# Crystals with the rock-salt structure screened for elastic constant C12

The task is to identify which of 11 crystals with the rock-salt structure has an elastic constant C12 within 5 GPa of 62 GPa, calculating the elastic constant C12 with PET-OMat-S in UPET 0.3.1 for one candidate at a time. Earlier calculations already provide the mean nearest-neighbour distance for each candidate. These values are:

| candidate | mean nearest-neighbour distance (Å) |
|---|---|
| ZnTe | 2.8919 |
| ScSb | 2.9467 |
| MgTe | 2.9861 |
| SnPb | 3.1645 |
| TbN | 2.4716 |
| TaN | 2.2094 |
| GeTe | 3.0005 |
| YSe | 2.8845 |
| AlN | 2.0342 |
| HfP | 2.6181 |
| LaO | 2.5807 |

Within crystals with the rock-salt structure, earlier results link a larger mean nearest-neighbour distance to a lower elastic constant C12 in most cases. Candidates are chosen with this in mind.

The search begins with TbN, which gives 76 GPa. Too high. Next is LaO, whose mean nearest-neighbour distance is larger at 2.5807 Å. Result: 64 GPa. The search therefore ends: this is the crystal sought.